## Biaxial strain in its plane needed for a chosen band gap in WS2 (single layer)

This search uses PBE in CP2K 2026.2 to find out at which biaxial strain in its plane the band gap of WS2 (single layer) comes to 1.582 eV, within 0.040 eV. The available settings are limited to -0.75, 0, +0.75 and +1.5 %.

The search opens with a run at 0 %. The result is 1.832 eV. The value is too high so far. One run is not enough to tell which direction helps, so we try -0.75 % next, which gives 1.935 eV. The last two runs, joined by a straight line, suggest about +1.82 %. At +1.5 %, the nearest setting on offer, the result is 1.477 eV. Using a straight line through the two latest runs, the estimate is about +0.98 %. The nearest setting available is +0.75 %. Result: 1.663 eV. No setting hits the target. +0.75 % and +1.5 % are neighbouring settings whose results bracket 1.582 eV, but neither is within tolerance. The closer one is +0.75 %, at 1.663 eV, and a straight line between the two results crosses 1.582 eV at about +1.08 %.